Sought: the strain along [010] under uniaxial stress at which WMoO6 (Pm) has a mean nearest-neighbour distance of 1.800 Å, within 0.001 Å. Calculated with rVV10 in the unnamed code. The settings open to calculation are -2.4, -1.2, 0, +1.2 and +2.4 %, and no others.

A first run at 0 % yields 1.791 Å.

The value so far is too low. Since stretching a crystal usually moves its atoms apart, the next run uses +2.4 %, which gives 1.800 Å. This meets the target within the tolerance. The search ends after two runs.